### Screening crystals that contain lanthanum for a target volume per atom

Target: a volume per atom of 20.4 Å³, within 0.6 Å³, among 12 crystals that contain lanthanum. Candidates are calculated sequentially with PBE in VASP 6.6.1. Each candidate's mean atomic mass has already been determined and is shown in the following table.

```
candidate    structure  mean atomic mass (u)
LaSn3       Cu3Au type                123.76
La2Zn8Co        P4/mmm                 78.16
LaAlAu3Ge         P2/m                138.24
LaAlO3            R-3c                 42.78
LiLa2ZnGa2       P-6m2                 81.60
SrLaGaO4          I4mm                 51.46
CsLaIrO4          I4mm                 75.43
La2Y2N3F3           Pm                 55.46
LaCuSbCl           R3m                 89.92
LaMn4C            Amm2                 61.78
LaAsO3          P2_1/m                 52.37
LaAlPb          I4_1md                124.36
```

The search draws on a trend seen in earlier results for crystals that contain lanthanum, where a higher mean atomic mass mostly comes with a larger volume per atom.

The first candidate is LaAlPb, with a calculated volume per atom of 28.5 Å³.

As the value exceeds the target, a crystal with a lower mean atomic mass is chosen next. This is LiLa2ZnGa2, at 81.60 u, and the result is 24.1 Å³.

Linear estimate for the mean atomic mass at the target: about 45.64 u. Nearest remaining candidate: LaAlO3, at 42.78 u, giving 11.1 Å³.

A linear estimate from the last two results suggests a mean atomic mass of roughly 70.55 u. The nearest remaining candidate is CsLaIrO4, at 75.43 u, which yields 15.3 Å³.

The result lies below the target. We therefore move to a higher mean atomic mass and try La2Zn8Co (78.16 u), which gives 20.6 Å³.

The value is close enough to 20.4 Å³, so this is the crystal required.